Here we look for a share of Al replaced by In that brings the mean nearest-neighbour distance of Al3BSb2As2 (Amm2) to 2.3995 Å. The tolerance is 0.0050 Å. The runs use r2SCAN in VASP. The calculations can be done at 0, 33.3, 66.7 and 100 %. No other settings are available.

We start at 100 %. The result is 2.4715 Å. Since the first setting was at the end of the list and gave a value that is too high, the remaining settings all lie on one side. We take 33.3 %. The result is 2.4022 Å. The search ends here, after two runs, since this result meets the target within the tolerance.